The aim is to find, among 10 crystals that contain palladium, one with an elastic constant C13 of 62 GPa within 4 GPa. Candidates are calculated one by one using SevenNet-l3i5 in SevenNet.

Each candidate's volume per atom has already been calculated. The values are summarised in the table below.

| candidate | volume per atom (Å³) |
|---|---|
| EuAl9PdRh (P-6m2) | 18.828 |
| Ti6PdIr (P-6m2) | 16.318 |
| Ho2ZnPd (P4/mmm) | 21.984 |
| Fe3Pd2 (P4/mmm) | 13.491 |
| FePdSi4 (R-3m) | 14.230 |
| InAuPdSn (P3m1) | 22.082 |
| Fe3Pd3Pt2 (P-4m2) | 14.091 |
| Ni3PdPt2Si6 (P4mm) | 13.103 |
| Ni2Pd (P-6m2) | 12.547 |
| PdPtSi (P6_3/mmc) | 14.618 |

In earlier results for crystals that contain palladium, crystals whose volume per atom is larger mostly have an elastic constant C13 that is lower. This trend steers the search. For the first candidate, Ni3PdPt2Si6, the result is 168 GPa. Since the value is too high, Ho2ZnPd is tried next because of its larger volume per atom of 21.984 Å³. Its result is 65 GPa. The value is close enough to 62 GPa, so this is the crystal required.